This brief records a search for the share of Li replaced by Na that brings the lattice parameter a of Li2S (antifluorite) to 6.39 Å, to within 0.03 Å, using LDA as implemented in SIESTA 5.4.2. Calculations are available only at the following settings: 0, 25, 50, 87.5 and 100 %.

Starting at 0 %, the value obtained is 5.62 Å. An extreme setting was used for the first run, and the resulting value fell short of the target. The remaining settings all lie on one side of it. Of these, 50 % came next and gave 6.09 Å. A straight line through the last two runs reaches the target at about 82 %. The nearest available setting, 87.5 %, gives 6.33 Å. A linear estimate from the last two results places the target near 97 %. At 100 %, the closest setting available, the value is 6.41 Å. With this result inside the tolerance, the search stops.